A crystal with a chosen volume per atom from among crystals that contain oxygen

Which of 8 crystals that contain oxygen has a volume per atom of 11.2 Å³, within 0.3 Å³? We calculate the volume per atom one candidate at a time with PET-OMat-S in UPET. For all candidates, the mean atomic mass is known in advance:

| candidate | structure | mean atomic mass (u) |
|---|---|---|
| Sr2HfSnO6 | P4/mmm | 56.84 |
| NaSrLaWO6 | F-43m | 52.94 |
| W2Pb6Br3ClO10 | Amm2 | 93.00 |
| In2WO6 | P4_2/mnm | 56.61 |
| Si3GeO8 | C2/m | 23.74 |
| MnGa2SiO6 | P-6m2 | 31.85 |
| TiTaNb2O8 | Pmmm | 45.22 |
| LiGaO2 | P4/mmm | 27.17 |

Since earlier results for crystals that contain oxygen mostly pair a higher mean atomic mass with a larger volume per atom, we choose candidates accordingly. Starting with W2Pb6Br3ClO10, we obtain a volume per atom of 20.1 Å³. To bring the value down, the search moves to a lower mean atomic mass and takes TiTaNb2O8 (45.22 u), which gives 11.9 Å³. The value is above the target. The next candidate should have a lower mean atomic mass. MnGa2SiO6 has 31.85 u, and it gives 11.1 Å³. With this result the crystal meets the target of 11.2 Å³, and we stop after three runs.